Target: a band gap of 1.769 eV within 0.100 eV, among 10 crystals that contain gallium. Each candidate is calculated in turn with optB88-vdW in VASP. The crystal structures were relaxed beforehand with PBEsol.

The table gives the mean atomic mass, already known, for every candidate.

```
candidate           mean atomic mass (u)
GaAg2BTe3Se (P1)                      95
ScGaCu2O4 (P-6m2)                     38
LiGaW2O8 (P2/c)                       48
Sc2AlGaO6 (P-6m2)                     28
Al3GaO6 (R3)                          25
AlGa3In2Sb6 (P31m)                   100
Ga3In3Sb5As (Cm)                     103
Ga5InSb5N (Pmm2)                      91
Li2AlGaTe4 (Pc)                       78
MnGa3Co3Pb (R3)                       81
```

For crystals that contain gallium, earlier results link a higher mean atomic mass mostly to a smaller band gap. The search uses this to choose candidates. The first candidate is Ga3In3Sb5As, with a band gap of 0.000 eV. The result is too low, so Li2AlGaTe4 follows, with a lower mean atomic mass of 78 u. It yields 1.769 eV. The value falls inside the tolerance, so the search stops with this crystal.